The task: among 10 crystals of space group I4/m, find one with a density of 6.0 g/cm³, within 0.2 g/cm³. Each candidate is calculated in turn with MACE-MPA-0 in MACE. Each candidate comes with a known mean atomic mass:

| candidate | mean atomic mass (u) |
|---|---|
| Ca2RuSnO6 | 39.6 |
| Ti5Te4 | 83.3 |
| HfPbO3 | 86.7 |
| Lu2TiAlO6 | 52.1 |
| La2ScAlO6 | 44.6 |
| Li4NbO4 | 20.5 |
| Hf5Te4 | 155.9 |
| Zr5Te4 | 107.4 |
| Ca4ZnO5 | 30.6 |
| Nb5Sb4 | 105.7 |

The choice is guided by earlier results. In crystals of space group I4/m, a higher mean atomic mass mostly comes with a higher density.

1. First up: Lu2TiAlO6, with a density of 8.2 g/cm³.
2. Too high. We move to a lower mean atomic mass and pick Li4NbO4 (20.5 u). The result is 3.1 g/cm³.
3. Next comes a linear estimate: a mean atomic mass of about 38.5 u. That points to Ca2RuSnO6, whose mean atomic mass is 39.6 u. It gives 5.2 g/cm³.
4. The linear estimate is a mean atomic mass of about 46.9 u. Nearest among the rest is La2ScAlO6, with 44.6 u. Its result is 6.1 g/cm³.

Close enough. This is the crystal with a result near 6.0 g/cm³, and no more candidates are needed.